**Determination of the biaxial strain in the (11-20) plane at which SiO2 (P3_221) attains a specified strain normal to the plane**

The biaxial strain in the (11-20) plane at which the strain normal to the plane of SiO2 (P3_221) reaches 0.248 %, within 0.060 %, is sought. It is determined by calculations with PBE+D3(BJ) in CP2K 2026.2. Calculations are available only at the settings -1.5, -0.75, +0.75 and +1.5 %.

Starting at +0.75 %, the calculation yields −0.350 %. The current value being too low, the next setting is taken on the side indicated by the fact that a crystal that is stretched in a plane usually gets thinner across it. At −1.5 %, 0.653 % is found.

A linear estimate from the last two results places the target near −0.59 %. The closest setting available is −0.75 %, which yields 0.286 %. The target of 0.248 % is thus reached within the tolerance, and the search ends here.